### Searching among crystals that contain tungsten for a wanted formation energy

There are 12 crystals that contain tungsten to choose from. The target is a formation energy of -0.89 eV/atom, with a tolerance of 0.03 eV/atom. The candidates are calculated one after another with PBE+D3(BJ) in GPAW. For all candidates, the mean atomic mass is already available. The following table lists it.

| candidate | mean atomic mass (u) |
|---|---|
| W4Se5S3 (Cm) | 102.20 |
| NbW2MoSe5S3 (Pm) | 87.30 |
| WS3 (P-42_1m) | 70.00 |
| TiReW2S8 (P3m1) | 71.52 |
| HfW2MoS8 (P-6m2) | 74.88 |
| TaWMo2Se3S5 (Pm) | 79.49 |
| W3MoS8 (Cm) | 75.33 |
| NbW3Te4S4 (P3m1) | 106.92 |
| CrWO6 (Pm) | 41.48 |
| WMo3Te7Se (Pm) | 120.32 |
| W2TeSe3 (Pmc2_1) | 122.03 |
| VWS4 (P-6m2) | 60.50 |

The choice of candidate follows earlier results. For crystals that contain tungsten, the mean atomic mass and the formation energy mostly rise together.

First, W4Se5S3 is calculated. The result is -0.71 eV/atom. The value lies above the target. A crystal with a lower mean atomic mass is therefore next. This is NbW2MoSe5S3, at 87.30 u. The result is -0.80 eV/atom. Following a linear estimate, the target should lie at a mean atomic mass of about 72.40 u. No remaining crystal is closer to this than TiReW2S8, at 71.52 u. Its result is -0.90 eV/atom. The result lies within the tolerance. This crystal is the answer, found after three runs.